The question is which biaxial strain in the (001) plane gives HfPtSi (Pnma) a density of 13.725 g/cm³, within a tolerance of 0.010 g/cm³. Each step is a calculation with r2SCAN, carried out in the unnamed code. Runs are available at 0, +0.5, +1 and +1.5 % and at no other settings.

A first calculation at 0 % yields 13.896 g/cm³. So far the result is too high. Physics offers a guide here: stretching a crystal usually lowers its density. Following that hint, the next run uses +1 % and yields 13.719 g/cm³. This is within the tolerance of the target value, so no further runs are needed.